In this section, the biaxial strain in the (001) plane was sought at which the density of CoNiPd2Si4 (Pm) reached 7.20 g/cm³ to within 0.01 g/cm³. The runs were made with r2SCAN in VASP. Calculations could be performed at -3, -2, -1 and 0 %, and at these settings alone.

Starting at 0 %, the calculation gave 6.94 g/cm³. The value obtained so far was too low. Since stretching a crystal usually lowers its density, the next run used -1 %, which gave 7.03 g/cm³. A straight line through the last two runs reached the target at about -2.9 %. The nearest available setting was -3 %, which gave 7.20 g/cm³. The result at -3 %, 7.20 g/cm³, was close enough to 7.20 g/cm³, and the search stopped there.